## Search among crystals that contain zinc for a crystal with a given formation energy

We search 16 crystals that contain zinc for a formation energy of -1.444 eV/atom, within 0.090 eV/atom, with one PBEsol calculation in GPAW per candidate. For all candidates, the mean atomic mass is known beforehand and listed below.

\begin{tabular}{lrr}
\hline
candidate & structure & mean atomic mass (u) \\
\hline
Mn3Zn4W & P4/mmm & 76.27 \\
ZnNiTe2 & P-3m1 & 94.82 \\
TiZnCl6 & R-3 & 40.74 \\
Zn3CdHgTe5 & Cm & 114.71 \\
CeZnSbO & P4/nmm & 85.81 \\
MgZn2O3 & P6\_3mc & 33.84 \\
Cu2ZnSnS4 & I-4 & 54.93 \\
ZnHgSe2 & R3m & 105.98 \\
Sc3Zn & Cu3Au type & 50.06 \\
ZnBeTeS & Cm & 58.51 \\
TiZnO3 & R3c & 32.25 \\
TiZnO3 & R-3c & 32.25 \\
Mg2ZnO3 & P-6m2 & 27.00 \\
K2Zn2O3 & P2\_1/c & 36.71 \\
ScZnGe & P-62m & 60.99 \\
Nb4Zn3Ga6Si3 & Pmm2 & 66.90 \\
\hline
\end{tabular}

The choice uses the trend found earlier for crystals that contain zinc: a higher mean atomic mass mostly comes with a higher formation energy. We start with ScZnGe, whose formation energy comes out as -0.571 eV/atom. Too high. The next candidate has a lower mean atomic mass: MgZn2O3, at 33.84 u, gives -1.860 eV/atom. From the last two results, a straight line suggests a mean atomic mass of about 42.60 u. TiZnCl6, with 40.74 u, is nearest among the rest and gives -1.381 eV/atom. It is thus the crystal sought, identified after three runs.